Using LAMMPS with rigid-ion Morse, we search for the biaxial strain in the (11-20) plane at which MgZn3O4 (P3m1) reaches a volume per atom of 11.64 Å³, within 0.01 Å³. Calculations are available only at the following settings: -1, -0.5, 0, +0.5 and +1 %.

Our starting point is 0 %, which gives 11.73 Å³. The value so far is too high. Since stretching a crystal usually gives it more volume, the next setting should lie on the side this indicates, so we try -1 %. It gives 11.65 Å³. The result lies within the tolerance, so no further runs are needed.